This part of the work searches over pressure for Si2GeO6 (C222) until its change in volume per atom matches -6.0 % to within 0.3 %, using PBEsol calculations in VASP 6.6.1. The available settings are 2.5, 5, 7.5 and 10 GPa, and nothing in between can be run.

We started at 2.5 GPa and got -2.1 %. A value that is too high from the very end of the range narrows things down to one side. Our next run therefore used 5 GPa, and it returned -4.1 %. A linear estimate from the last two runs points to about 7.4 GPa. The nearest available setting is 7.5 GPa, and it gives -6.0 %. This is close enough to the target of -6.0 %, and we stop after three runs.